**Finding the biaxial strain in the (001) plane at which TaC (rock salt) reaches a target basal-plane Drude plasma energy**

At which biaxial strain in the (001) plane does the basal-plane Drude plasma energy of TaC (rock salt) reach 8.34 eV, within 0.02 eV? Calculations with r2SCAN in the unnamed code should answer this. Keep in mind that runs are restricted to -1.6, -0.8, +0.8 and +1.6 %.

A first run at +1.6 % comes out at 8.24 eV. Too low on the first run, at the edge of the range. Only one direction is left to search. With -0.8 %, the result is 8.57 eV.

A linear estimate from the last two points puts the target near +0.87 %. We run the closest available setting, +0.8 %, and get 8.35 eV. That is within the tolerance, so the search stops here.

For reference, the full set of runs in the order they were done:

| strain (%) | basal-plane Drude plasma energy (eV) |
|---|---|
| 1.6 | 8.24 |
| -0.8 | 8.57 |
| 0.8 | 8.35 |